**Target distance to the site's neighbours of Zr2N (rutile): determination of the required share of Zr replaced by Nb**

Sought is the share of Zr replaced by Nb at which Zr2N (rutile) has a distance to the site's neighbours of 2.2733 Å, within 0.0040 Å. Calculations with PET-OMat-S in UPET are used. Calculations can be carried out only at 0, 6.25, 12.5 and 25 %.

A first run is made at 12.5 %, giving 2.2126 Å. Since the result is too low and one run does not show the direction, 6.25 % is tried next. The result is 2.2212 Å.

The last step went the right way but not far enough, so 0 % is tried next. It gives 2.2715 Å. This is within the tolerance, and the search ends.